# Locating the share of Se replaced by S at which Zn3CdTeSe3 (Pmm2) attains a prescribed lattice parameter c

For Zn3CdTeSe3 (Pmm2), the aim is to find the share of Se replaced by S at which the lattice parameter c comes to 11.6892 Å within 0.0200 Å. Calculations with PET-OMat-S, carried out in UPET, settle the matter. It should be kept in mind that the available settings are restricted to 0, 33.3, 66.7, 83.3 and 100 %, and no calculation can be performed between or beyond them.

The first run, at 100 %, gives 11.5228 Å. Since the first run used a boundary setting and fell short of the target, there was no choice about the direction in which to proceed. The following run, with 83.3 %, gave 11.6034 Å. The last two runs, joined by a straight line, suggest that the target is reached at about 66 %. We therefore take 66.7 %, the nearest setting, and obtain 11.6896 Å. The value is within the tolerance, so the search stops at this point.

Taken together, the runs form the sequence set out in the following table.

| share replaced (%) | c (Å) |
|---|---|
| 100 | 11.5228 |
| 83.3 | 11.6034 |
| 66.7 | 11.6896 |